Our task is to find the pressure for which the lattice parameter c of Zn6B2C3O3 (Pmm2) comes to 7.53 Å, allowing a deviation of 0.03 Å. The calculations are done with PBE in Quantum ESPRESSO 7.5. Only a fixed set of settings is available for the runs, namely 0, 3, 6, 9 and 12 GPa.

We begin at 0 GPa and obtain 8.35 Å.
The result so far is too high. Since pressure usually shortens the lattice parameters, the next setting should lie on the side that corrects this, so we ran 3 GPa, which gave 8.24 Å.
The last step went the right way, but not far enough, so we go further, to 9 GPa. This gives 7.61 Å.
That was a step the right way, yet too small. The next run is further on, at 12 GPa, and it yields 7.54 Å.
This meets the target within the tolerance, and the search stops here. All together, four runs were made.